## Setting strain along [11-20] under uniaxial stress to obtain a target c-axis lattice thermal conductivity at 300 K for AlN (wurtzite)

Runs with PBEsol in VASP were made to find the strain along [11-20] under uniaxial stress at which AlN (wurtzite) had a c-axis lattice thermal conductivity at 300 K of 265 W/(m K), within 1 W/(m K). Runs were possible only at the following settings: 0, +1, +2 and +3 %.

At +3 %, the first run gave 254 W/(m K). A value that was too low came from the first run, which had used the setting at the end of the range. The search therefore continued with +1 % on the only side left, and this run gave 276 W/(m K). A linear estimate from the last two runs put the target at about +2.0 %, so the next run was made at the nearest available setting, +2 %. It gave 265 W/(m K). This met the tolerance, and no further runs were needed. In total, three runs were made.